# Screening crystals with the spinel structure for a given band gap

We searched 16 crystals with the spinel structure for a band gap of 1.618 eV within 0.200 eV, calculating one candidate at a time with PBEsol in GPAW. Each candidate's formation energy, from earlier calculations:

| candidate | formation energy (eV/atom) |
|---|---|
| MnIn2O4 | −1.5083 |
| Al2CoO4 | −2.3677 |
| MgAl2O4 | −3.0202 |
| Li2CdCl4 | −1.5458 |
| Ti2CuS4 | −1.2412 |
| Na2WO4 | −2.1679 |
| Al2CdS4 | −1.0188 |
| Lu2MgS4 | −1.8979 |
| Al2HgS4 | −0.8989 |
| V2CdSe4 | −0.5792 |
| Fe2SiO4 | −1.7018 |
| In2NiS4 | −0.4495 |
| Zn2SiO4 | −1.9621 |
| ZrHf2N4 | −1.6864 |
| MgAl2Se4 | −0.9553 |
| Co2SiO4 | −1.5396 |

Earlier results for crystals with the spinel structure show that those with a higher formation energy mostly have a smaller band gap, which guides the choice. The search begins with Li2CdCl4, at 3.614 eV. Above the target, hence Al2HgS4 next, whose formation energy of −0.8989 eV/atom is higher. Result: 1.397 eV. From a straight line through the last two points, the formation energy should be near −0.9634 eV/atom. We choose MgAl2Se4, with −0.9553 eV/atom, and obtain 1.695 eV. That is within tolerance. This crystal is the one looked for, and the search ends.